## Strain along [100] under uniaxial stress and the band gap of Ba2Sn3PbO9 (P4/mmm)

Target: a band gap of 0.57 eV for Ba2Sn3PbO9 (P4/mmm), within 0.01 eV. Variable: strain along [100] under uniaxial stress. Method: PBEsol in CP2K. Structures: relaxed first with r2SCAN, a separate method. Only the following settings are available: 0, +1, +2 and +3 %.

First run: 0 %, giving 0.77 eV. The first run used a setting at one end of the range. Its result was too high. Only settings on one side remain. The next run uses +2 % and gives 0.64 eV. By a linear estimate the target lies near +3.1 %. The nearest setting available is +3 %. Result: 0.57 eV. The target was 0.57 eV. This result is within the tolerance, so the search ends.